A search of crystals that contain magnesium for a target band gap

We wish to identify which of 15 crystals that contain magnesium comes within 0.2 eV of a band gap of 4.9 eV. Each candidate is calculated separately in the unnamed plane-wave code with HSE06. The geometry of each crystal was fixed in advance by a relaxation with PBE.

To guide the search we use the mean atomic mass, which is known for each candidate and shown in the following table.

| candidate | structure | mean atomic mass (u) |
|---|---|---|
| MgZnSiGeO6 | R3 | 28.6 |
| Mg2ZnCd4S7 | R-3m | 56.3 |
| Mg4As2O9 | P-3c1 | 26.1 |
| K2MgFeF6 | C2/m | 27.2 |
| Mg2ZnHgO4 | Amm2 | 47.3 |
| Mg3Cd2O5 | Immm | 37.8 |
| MgHgTeSe | P3m1 | 107.9 |
| MgZnO2 | P-6m2 | 30.4 |
| MgZnCd2O4 | P3m1 | 47.3 |
| MgZnSe2 | P3m1 | 61.9 |
| Mg2ZnO3 | Immm | 27.0 |
| MgPb2TeO6 | Fm-3m | 66.2 |
| Mg7HgSe2S6 | Cm | 45.1 |
| Mg4SiSn3As8 | P3m1 | 67.6 |
| MgCoO2 | Cm | 28.8 |

Within crystals that contain magnesium, earlier results show that the band gap is mostly smaller when the mean atomic mass is higher. This observation guides the choice that follows. We begin with MgZnCd2O4. Its band gap comes out as 1.8 eV. Since the value is too low, the next candidate should have a lower mean atomic mass. We take Mg4As2O9 (26.1 u) and find 4.9 eV. Since the value lies within the tolerance, this is the crystal we set out to find. In total the search required two runs.